## Finding the strain along [0001] under uniaxial stress that gives ScAlIn2O6 (R3) a target density

At which strain along [0001] under uniaxial stress does the density of ScAlIn2O6 (R3) come to 5.974 g/cm³, within 0.007 g/cm³? To answer this, PBEsol calculations are run in VASP at several settings. Runs are available only at the following settings: -4.5, -3, -1.5 and 0 %.

The starting point is -4.5 %, and the result there is 6.023 g/cm³. The next setting follows from the fact that stretching a crystal usually lowers its density. Since the value so far is too high, the run is made at -3 %, and the result is 5.973 g/cm³. This result is within the tolerance, so the search ends here. Interpolating the results gives about -3.03 % as the setting where exactly 5.974 g/cm³ would be reached.